# Which strain along [001] under uniaxial stress gives YPt (Pnma) the wanted density

At which strain along [001] under uniaxial stress does the density of YPt (Pnma) reach 10.709 g/cm³, within 0.006 g/cm³? We answer this with PET-MAD-S 1.6 calculations in UPET. The setting can take the values -2.4, -1.2, 0, +1.2 and +2.4 %, and runs at intermediate settings are not possible.

The search begins at 0 %, which gives 10.697 g/cm³.

So far the result is too low. It is known that stretching a crystal usually lowers its density. This points to -1.2 % as the next setting, which yields 10.728 g/cm³.

Neither -1.2 % nor 0 % meets the tolerance, although the target of 10.709 g/cm³ lies between their results and the two settings are neighbours. The closest result is 10.697 g/cm³, from 0 %. Drawing a straight line between both results gives about -0.5 % for the target.